The task was to identify, among 12 crystals of three elements, a crystal with a volume per atom of 15.06 Å³ ± 0.30 Å³. I calculated candidates one by one using OFR2 in VASP 6.6.1. Below, each candidate is shown with its mean atomic mass, known in advance.

```
candidate	mean atomic mass (u)
CoPtO2 (R-3m)	71.50
YVO4 (I4_1/a)	33.97
MgVN2 (P6_3/mmc)	25.82
BaNbO3 (cubic perovskite)	55.65
Ti3NbAl12 (Im-3m)	35.02
Cd3BN3 (P4/mmm)	55.72
Nb6AlSb (Pm-3)	88.27
CsNa2Sb (Heusler)	75.16
Ti2Cr2C3 (C2/m)	33.68
Mo2AsP (Pmm2)	74.45
GaAgO2 (P6_3/mmc)	52.40
Hf2TaN (Cmmm)	137.98
```

I guide the choice by a trend seen in earlier results for crystals of three elements: those with a higher mean atomic mass mostly have a larger volume per atom.

1. I began with MgVN2, whose volume per atom I calculated as 9.04 Å³.
2. Since the value falls short of the target, I took BaNbO3, whose mean atomic mass is higher at 55.65 u. The result was 13.57 Å³.
3. Linear estimate: mean atomic mass of about 65.46 u. Nearest remaining candidate: CoPtO2, 71.50 u. Result: 10.15 Å³.
4. Against the rule of thumb, CoPtO2 moved away from the target. Since the mean atomic mass does not decide everything, I carried on. To bring the value up, I picked Nb6AlSb, with a higher mean atomic mass (88.27 u), and got 17.63 Å³.
5. A straight line through the last two results puts the target at a mean atomic mass of about 82.51 u. Of the remaining candidates, CsNa2Sb comes nearest (75.16 u), and it gave 31.44 Å³.
6. The result for CsNa2Sb moved away from the target, against the rule of thumb, so mean atomic mass alone does not settle the matter. I continued the search. Since the value exceeds the target, I took Mo2AsP, whose mean atomic mass is lower at 74.45 u. The result was 15.19 Å³.

That matches the target of 15.06 Å³ within the tolerance, so this is the crystal I was after.